Here the search runs over 14 films that contain nitrogen. The aim is a band gap of 2.30 eV, within 0.10 eV, and each candidate is calculated separately with r2SCAN+D3(BJ) in the unnamed plane-wave code. The table below lists the mean nearest-neighbour distance of each candidate, as known from earlier calculations.

| candidate | crystal structure | film | mean nearest-neighbour distance (Å) |
|---|---|---|---|
| Ga2InN3(110) | – | 10 Å, In at the surface | 1.957 |
| La4S3N2(100) | Pnnm | 6.8 Å | 2.515 |
| CdCN2(11-20) | R-3m | 12.3 Å | 1.492 |
| ZnCN2(110) | I-42d | 15.5 Å | 1.399 |
| Hf4N3(100) | I4/mmm | 11.2 Å | 2.207 |
| Sc4AlGaN6(010) | C2/m | 9.2 Å | 2.052 |
| Lu3InN4(010) | C2/m | 6.7 Å | 2.169 |
| MgZn2N2(11-20) | P-3m1 | 9.9 Å | 1.928 |
| Al2InAsN2(11-20) | P3m1 | 7.0 Å | 1.979 |
| Sc4InN5(100) | C2/m | 4.6 Å | 2.002 |
| GaAlN2(100) | P-4m2 | 7.9 Å | 1.863 |
| MgGeN2(11-20) | P3m1 | 6.5 Å | 1.841 |
| AlGa2N3(110) | – | 10 Å, Al at the surface | 1.872 |
| TiMoN(110) | I4_1md | 4.4 Å | 1.952 |

Within films that contain nitrogen, earlier results show a larger mean nearest-neighbour distance mostly paired with a smaller band gap, and this is what guides the choice here. Starting with Sc4AlGaN6(010), we find a band gap of 1.34 eV. Too low. Following the rule of thumb, we choose GaAlN2(100), whose mean nearest-neighbour distance of 1.863 Å is smaller, and find 2.28 eV. This crystal is therefore the one we were looking for.